Calculations with optB86b-vdW in VASP 6.6.1 are used to track down the biaxial strain in the (0001) plane at which the mean nearest-neighbour distance of BeCdSeS (P3m1) comes to 2.2904 Å, allowing a margin of 0.0006 Å. Because runs can only be performed at -2.25, -1.5, -0.75 and 0 %, the question comes down to choosing among these settings.

Starting at 0 %, the calculation returns 2.2991 Å. It is known that stretching a crystal usually moves its atoms apart. Since the value found so far is too high, the search shifts accordingly to -0.75 %, where the result is 2.2949 Å.

Fitting a straight line to the last two points puts the target near -1.55 %. At -1.5 %, the nearest setting available, the result is 2.2906 Å. That is within the tolerance, so the search ends there, after three runs.